Reaching a set density in TiAlNi2 (Heusler) by adjusting the biaxial strain in the (001) plane

At which biaxial strain in the (001) plane does the density of TiAlNi2 (Heusler) come to 6.583 g/cm³, within 0.007 g/cm³? Calculations with MEAM in LAMMPS 22 Jul 2025 answer this. At present, the runs are limited to -1.6, -0.8, 0, +0.8 and +1.6 %.

First, at 0 %: 6.543 g/cm³. The value so far is too low. Since stretching a crystal usually lowers its density, the next run uses -0.8 %, which gives 6.564 g/cm³. By a linear estimate from the last two runs, the target lies at about -1.52 %. Running at -1.6 %, the nearest available setting, gives 6.601 g/cm³. The search ends without a match. Results for the neighbouring settings -1.6 % and -0.8 % enclose the target of 6.583 g/cm³, yet both fall outside the tolerance. Of the two, -1.6 % comes closest, at 6.601 g/cm³. Linear interpolation places the target at about -1.21 %.